**Which of the crystals that contain cadmium has the wanted effective electron mass?**

This search looks among 11 crystals that contain cadmium for an effective electron mass of 0.236 mₑ within 0.004 mₑ. Candidates are taken one by one, and each is calculated with LDA in VASP.

Earlier calculations provide the band gap of all candidates, listed here.

| candidate | structure | band gap (eV) |
|---|---|---|
| Cd6TeSe5 | R3 | 0.4 |
| Zn5CdSe3S3 | Cm | 1.0 |
| MgZnCd4Se3S3 | Pm | 1.0 |
| MgCd4SeS4 | I-4m2 | 1.1 |
| MgZnCd4S6 | Pm | 1.4 |
| Na2Cd3Te4 | P-43m | 0.9 |
| MgCdSn2O6 | R3 | 1.8 |
| MgZnCdHgTe4 | I-4 | 0.7 |
| Cd4TeSe2S | Pm | 0.3 |
| Al4Cd2Se7S | R3m | 1.5 |
| CdZnS2 | P3m1 | 1.2 |

We can use a trend from earlier results for crystals that contain cadmium: those with a larger band gap mostly show a larger effective electron mass. Starting with Al4Cd2Se7S, we obtain 0.117 mₑ. The result is too low. Going to a larger band gap leads us to MgCdSn2O6 (band gap 1.8 eV), with a result of 0.238 mₑ. This crystal therefore meets the target of 0.236 mₑ, and the search is complete.